This section looks for the share of Ge replaced by Si at which the lattice parameter c of Cu2Ge (P4/nmm) comes to 5.8793 Å (to within 0.0060 Å). The calculations use PBEsol in GPAW. Only the settings 0, 25, 50, 75 and 100 % are available for calculation.

The first run, at 75 %, gives 5.8560 Å. The value is too low. A single run cannot tell us in which direction to move, so we try 25 % next, which gives 5.9108 Å. Drawing a straight line through the last two results, we expect the target at about 54 %. The nearest setting we can use is 50 %. It gives 5.8830 Å. Since this is close enough to 5.8793 Å, the search ends at this point.